The question is simple to state: what strain along [111] under uniaxial stress gives Li3Sb (Fm-3m) a volume per atom of 17.77 Å³, to within 0.02 Å³? Calculations with vdW-DF-cx in SIESTA 5.4.2 provide the answer. The settings at which I am able to carry out runs are -1, -0.5, 0, +0.5 and +1 %.

I begin at 0 %, which gives 17.86 Å³. My result is too high at this point. Since stretching a crystal usually gives it more volume, the next setting should be -1 %. It gives 17.67 Å³. A linear estimate based on the last two runs gives about -0.47 %. Since -0.5 % is the nearest setting available, I run it and find 17.76 Å³. That meets the tolerance, and the search is complete.